# Matching a wanted band gap among crystals that contain oxygen

Among 15 crystals that contain oxygen, one is sought whose band gap is 3.4 eV, within 0.2 eV. Each candidate is calculated in turn, using r2SCAN in the unnamed code. The candidates and their known values of mean atomic mass are shown below.

```
candidate         structure  mean atomic mass (u)
ScAlMgO4                R3m                  22.9
CsVO3      cubic perovskite                  46.4
IrO             zinc blende                 104.1
SrLaAlO4               I4mm                  45.4
SrO               CsCl type                  51.8
YbBiSb2O4            P4/mmm                  86.2
Hf2N2O                 C2/m                  80.2
Ti2O              CdI2 type                  37.2
SnO2                     Cm                  50.2
Mo5SnO12               C2/m                  43.9
SiO2                   Ima2                  20.0
SrO               rock salt                  51.8
GaAsO4               P3_121                  34.8
ZrO2               fluorite                  41.1
LaRuAsO              P4/nmm                  82.7
```

Earlier work on crystals that contain oxygen gives a rule. A higher mean atomic mass mostly means a smaller band gap. The search follows this rule.

The first calculation is for Hf2N2O. Its band gap is 2.4 eV. This falls short of the target. The next crystal, SrO (CsCl type), has a lower mean atomic mass of 51.8 u. Its result is 3.3 eV. So this crystal meets the target of 3.4 eV. The search stops.